**Identification of a crystal with a given volume per atom among crystals that contain cadmium**

The aim was to identify, among 14 crystals that contain cadmium, a crystal whose volume per atom equals 30.2 Å³ to within 0.8 Å³. Calculations at the PBEsol level were run with VASP for one candidate at a time.

Known values of the mean atomic mass for the candidates are listed as follows.

| candidate | structure | mean atomic mass (u) |
|---|---|---|
| Li2CdGe | Heusler | 49.73 |
| Ba5CdO6 | Pmmm | 74.59 |
| ZnCd2SeS2 | Imm2 | 72.22 |
| AlCd2AgS4 | Pmn2_1 | 60.99 |
| SrCd2IrO6 | Fm-3m | 60.07 |
| CdAg2SnTe2Se2 | Fmm2 | 107.50 |
| Mg4CdSe5 | I-4m2 | 60.45 |
| ZnCdW2Se8 | P2 | 98.10 |
| Na2CdSiO4 | Pmm2 | 31.31 |
| MnCd2O4 | I4/mmm | 49.11 |
| MgCdC2O6 | R-3 | 25.67 |
| Sc2AlGaCd2O8 | Pm | 38.53 |
| MgCd2HgTe4 | I-4 | 120.01 |
| CdSnAs2 | P-4m2 | 95.24 |

Among crystals that contain cadmium, a higher mean atomic mass has mostly been found together with a larger volume per atom in earlier results. The choice of the next candidate is guided by this.

The calculations began with MgCdC2O6, whose volume per atom came out as 10.3 Å³.

A result below the target was obtained, so ZnCdW2Se8 was selected, having a higher mean atomic mass of 98.10 u. The calculation gave 21.8 Å³.

The value falls short of the target. Accordingly, MgCd2HgTe4, whose mean atomic mass is higher at 120.01 u, was calculated next and yielded 34.1 Å³.

Drawing a straight line through the previous two results pointed to a mean atomic mass of about 113.06 u. Among those left, CdAg2SnTe2Se2 (107.50 u) was closest. Its result was 29.9 Å³.

The target of 30.2 Å³ is thus met within the tolerance, and the search is concluded after four runs.